**Reaching a target strain normal to the plane in TiCl2F2 (Cmmm) by varying the biaxial strain in the (010) plane**

The aim is to find the biaxial strain in the (010) plane at which the strain normal to the plane of TiCl2F2 (Cmmm) reaches 0.20 %, within 0.02 %. Calculations with r2SCAN+D3(BJ) in VASP 6.6.1 are used to answer this. Only the settings -1, -0.5, +0.5 and +1 % were available for the runs.

The first run, at +0.5 %, gives -0.10 %. At this point the result is too low. It is known that a crystal that is stretched in a plane usually gets thinner across it. This points the search toward -0.5 %, where the value is 0.11 %. According to a straight line through the previous two runs, the target lies at about -0.93 %. At -1 %, the setting closest to this, the calculation gives 0.21 %. This meets the target of 0.20 % within the tolerance, so the search stops after three runs.